# Finding a target effective electron mass among crystals that contain nitrogen

Using SIESTA 5.4.2 with WC, candidates from 12 crystals that contain nitrogen are calculated one by one until one has an effective electron mass of 0.414 mₑ within 0.010 mₑ.

Each candidate's minimum direct gap, known from earlier calculations, is shown in the table.

\begin{tabular}{lrr}
\hline
candidate & structure & minimum direct gap (eV) \\
\hline
ScCuNF & P3m1 & 1.42 \\
Zr3Sn3N8 & R-3m & 1.66 \\
VZn3N3 & P6\_3/mmc & 0.53 \\
MgGeN2 & R-3m & 2.50 \\
Y2GaN3 & I4/mmm & 0.68 \\
Sc2GaN3 & I4/mmm & 0.40 \\
CaMgNCl & I-4m2 & 1.42 \\
Sc5AlN6 & P-6m2 & 1.39 \\
SrLi4N2 & I4\_1/amd & 1.17 \\
AlCuNF & P3m1 & 1.34 \\
Y2AlInN4 & P3m1 & 1.18 \\
BN & wurtzite & 8.29 \\
\hline
\end{tabular}

Guiding the choice is a trend from earlier results for crystals that contain nitrogen: those with a larger minimum direct gap mostly have a larger effective electron mass. First up: Y2AlInN4, with an effective electron mass of 0.169 mₑ. Too low. Turning to a larger minimum direct gap, the next candidate is MgGeN2 (2.50 eV), which gives 0.380 mₑ. That is too low, so a crystal with a larger minimum direct gap is next: BN, whose minimum direct gap is 8.29 eV. It gives 0.412 mₑ. With a result matching 0.414 mₑ, this crystal is the one looked for. It took three runs.